At which pressure does the maximum zone-centre phonon frequency without LO shift of BN (P6_3/mmc) come to 1367.3 cm⁻¹, within 1.0 cm⁻¹? The search answers this with rev-vdW-DF2 calculations in VASP. Calculations are available only at 0, 1, 2 and 4 GPa.

The search starts at 1 GPa. The result is 1351.5 cm⁻¹. This is below the target. A second point is needed to see the trend. At 2 GPa the value is 1357.0 cm⁻¹. The last two runs define a straight line. It meets the target at about 3.9 GPa. The next run is at 4 GPa, the nearest available setting, and gives 1367.6 cm⁻¹. The tolerance is met. The search took three runs in total.